Take Ga2BiSbTe6 (single layer). We change its biaxial strain in its plane until the minimum direct gap is 0.61 eV, within 0.01 eV. The calculations are PBE, done in GPAW. Nothing between the listed points is computed. The available settings are 0, +1.5, +3 and +6 %.

At 0 %, the first run gives 0.56 eV. At the extreme setting used first, the computed value is too low. The remaining settings lie on a single side, and +3 % is taken next. It gives 0.65 eV. The last two runs define a straight line. That line reaches the target around +1.7 %. So we go to +1.5 %, which gives 0.61 eV. This meets the target 0.61 eV within the tolerance. No more runs are needed.